**Matching a chosen minimum direct gap among crystals of three elements: a worked exercise**

There are 12 candidates, all of them crystals of three elements. We want one with a minimum direct gap of 3.3 eV, accurate to 0.2 eV. The calculations use DD-PBE0, run in the unnamed code. The geometries used here come from an earlier relaxation with r2SCAN.

Each candidate's mean atomic mass is given below. These values are known before the search begins.

| candidate | mean atomic mass (u) |
|---|---|
| YNbO4 (C2/m) | 41 |
| AlAgS2 (I-42d) | 50 |
| ScCuS2 (I-42d) | 43 |
| In2Se2S (Imm2) | 84 |
| HfRhP (half-Heusler) | 104 |
| AlGaSe5 (I-4) | 70 |
| HfRhSb (half-Heusler) | 134 |
| BaZrN2 (P4/nmm) | 64 |
| HfRhBi (half-Heusler) | 163 |
| NaAlS2 (I-42d) | 29 |
| LiAlS2 (I-42d) | 25 |
| NbAlO4 (C2/m) | 31 |

We can use a trend found in earlier results for crystals of three elements. In these crystals, the minimum direct gap is mostly smaller where the mean atomic mass is higher. That guides our choice. We start with NaAlS2. The calculation gives 5.6 eV. We are above the target. We therefore move to a higher mean atomic mass. The candidate In2Se2S has 84 u and gives 1.8 eV. The linear estimate gives a mean atomic mass of 62 u. The best match left is BaZrN2, at 64 u. The calculation gives 2.1 eV. We are below the target. We therefore move to a lower mean atomic mass. The candidate YNbO4 has 41 u and gives 6.2 eV. A straight line through the last two results puts the target at a mean atomic mass of about 57 u. Of the remaining crystals, AlAgS2 comes nearest, with 50 u. It gives 3.4 eV. This is within the tolerance. So this crystal is the one we were looking for.